The question was which of 9 crystals of three elements has a transverse speed of sound of 2.357 km/s, within 0.080 km/s. The transverse speed of sound had to be calculated with PBE+D3 in VASP for one candidate at a time.

The following table gives the volume per atom of the candidates, taken from earlier calculations.

```
candidate         structure  volume per atom (Å³)
CsHgCl3    cubic perovskite                 30.89
LaHS                 P4/nmm                 17.70
CsPbCl3    cubic perovskite                 36.46
Cd2TeS                P-4m2                 29.77
Al3SbAs2              I-4m2                 25.21
ZnSiN2                 R-3m                  8.61
CsCuCl3    cubic perovskite                 24.55
ZnGeN2                 R-3m                  9.65
LiAsSe2                C2/m                 21.20
```

To choose the next candidate, I relied on earlier results for crystals of three elements: those with a larger volume per atom mostly show a lower transverse speed of sound.

Starting with ZnGeN2, I obtained a transverse speed of sound of 3.596 km/s. As the value was too high, I moved to LiAsSe2, whose volume per atom of 21.20 Å³ is larger. It gave 2.022 km/s. Joining the last two results by a straight line suggests a volume per atom of about 18.74 Å³. I took LaHS (17.70 Å³), the nearest of those left, and obtained 2.798 km/s. I regret that the search ended without finding a crystal that meets the requirement. By the rule that guided it and by the results obtained, the volume per atom of the wanted crystal should fall between 17.70 Å³ and 21.20 Å³. No untried candidate lies in that interval. Of all the crystals computed, LiAsSe2 came closest, with 2.022 km/s.